Finding the pressure that gives BP (wurtzite) a target band gap

At which pressure does the band gap of BP (wurtzite) come to 0.882 eV, within 0.020 eV? Calculations with PBE in FLEUR answer the question. Before these calculations, we relax all crystal structures with PBEsol. A run is possible at 0, 4, 8 and 16 GPa, and at no setting in between or beyond.

At 0 GPa, the first calculation yields 0.991 eV. A value that is too high at the outermost setting leaves only one direction open. The search therefore tries 8 GPa next and obtains 0.782 eV.

A straight line through the last two runs reaches the target at about 4.2 GPa. The nearest available setting is 4 GPa, which gives 0.884 eV. This lies within the tolerance, so the search stops.